### A search of crystals that contain antimony for a target maximum zone-centre phonon frequency without LO shift

Here we search 12 crystals that contain antimony for one with a maximum zone-centre phonon frequency without LO shift of 535 cm⁻¹, accepting a deviation of 10 cm⁻¹. The calculations, made one candidate at a time, use PBE+D3(BJ) in VASP 6.6.1.

The following table lists the known mean atomic mass of each crystal.

```
candidate,structure,mean atomic mass (u)
Bi2Sb2Se3S3,R3m,99
InSbI3Cl3,P3,90
In2SbAs,P4mm,107
BiSb3Te4S2,R3m,115
SnPbSbP,R3m,120
ZnHgSbI,P3m1,129
LiSbO2,P4mm,40
Al2SbAs,P3m1,63
SnBi2Sb2Te7,P-3m1,139
GaSb,wurtzite,96
Mg2SbS2,P6_3/mmc,47
NbSbS4,P-6m2,57
```

To choose among the candidates, we can draw on earlier results for crystals that contain antimony. In these, crystals with a higher mean atomic mass mostly have a lower maximum zone-centre phonon frequency without LO shift.

To begin with, we calculate GaSb and find a maximum zone-centre phonon frequency without LO shift of 222 cm⁻¹.

Because this is too low, the next run is for LiSbO2, a crystal with a lower mean atomic mass (40 u). It yields 530 cm⁻¹.

This crystal therefore meets the target of 535 cm⁻¹, and the search is complete. It took two runs.